# Searching crystals of space group Amm2 for a target effective hole mass

The question is which of 16 crystals of space group Amm2 has an effective hole mass of 1.58 mₑ, within 0.07 mₑ. I calculated candidates one at a time using PBEsol in VASP 6.6.1. I collected the minimum direct gap of the candidates from earlier calculations in this table:

| candidate | minimum direct gap (eV) |
|---|---|
| MgZn2CdO4 | 0.662 |
| Na2LiS3 | 1.574 |
| Al3InAs4 | 1.111 |
| AlInB2P4 | 0.308 |
| La2YAlO6 | 3.041 |
| Cs2BaSnBr5Cl | 1.890 |
| GaIn3P4 | 0.543 |
| CsRbAu2O4 | 1.860 |
| CsNbO3 | 4.173 |
| Zr3SnO8 | 3.103 |
| SrHf2PbS6 | 0.925 |
| GePN3 | 1.059 |
| Mg4H7F | 4.564 |
| MgZnCd2Se4 | 0.969 |
| Ti2TlSbO6 | 1.944 |
| BaSrZn2S2O2 | 2.365 |

Earlier results for crystals of space group Amm2 show that those with a larger minimum direct gap mostly have a larger effective hole mass. I used this to guide the choice. The search starts at Na2LiS3, whose effective hole mass is 0.85 mₑ. Since the result is below the target, I picked La2YAlO6, with a larger minimum direct gap of 3.041 eV. Its result is 1.12 mₑ. Below the target, so I went to a larger minimum direct gap. CsNbO3 (4.173 eV) gives 2.28 mₑ. From a linear estimate over the last two runs, the minimum direct gap should be about 3.490 eV. The closest remaining candidate is Zr3SnO8 at 3.103 eV, which gives 1.57 mₑ. This crystal fits the target within the tolerance, and I stopped the search after four runs.